Setting the mean nearest-neighbour distance of W2Se3S (single layer) by biaxial strain in its plane

For W2Se3S (single layer), the biaxial strain in its plane is sought that brings the mean nearest-neighbour distance to 2.473 Å, within 0.001 Å, using PBEsol calculations in VASP 6.6.1. Calculations are available only at 0, +0.5, +1 and +2 %.

At 0 %, the first run yields 2.461 Å. The current value is too low, and stretching a crystal usually moves its atoms apart. This points to +0.5 % as the next setting. It gives 2.464 Å. Drawing a straight line through the last two points puts the target near +2.00 %. At +2 %, the nearest available setting, the value is 2.473 Å. The value falls within the tolerance, and no further runs are needed.